Which of 9 crystals that contain hydrogen has a refractive index of 2.665, within 0.040? We calculate the refractive index with PBEsol in VASP 6.6.1, one candidate at a time.

Previous calculations supply the minimum direct gap for all candidates, which the table shows.

```
candidate,minimum direct gap (eV)
ScHO2 (Pnma),4.710
Li2HClO (Pnma),5.187
LiH2N (I-4),3.438
Na2HCl (R-3m),3.981
CaHF (half-Heusler),4.941
K2MgH2F2 (I4/mmm),4.659
MgH2 (Pa-3),3.269
Mg4H7F (Amm2),4.564
AgH (wurtzite),1.974
```

Earlier results for crystals that contain hydrogen show that those with a larger minimum direct gap mostly have a lower refractive index. We use this to guide the choice. We start with Mg4H7F, whose refractive index comes out at 1.911. Too low. A smaller minimum direct gap should help, so we try MgH2 (3.269 eV) and get 2.192. The result falls short, so we pick AgH, whose minimum direct gap is smaller at 1.974 eV. We obtain 3.281. After three runs, we stop the search. The rule and the results point to a minimum direct gap between 1.974 eV and 3.269 eV, and no candidate we have not yet tried lies in that window. MgH2 comes closest, with 2.192.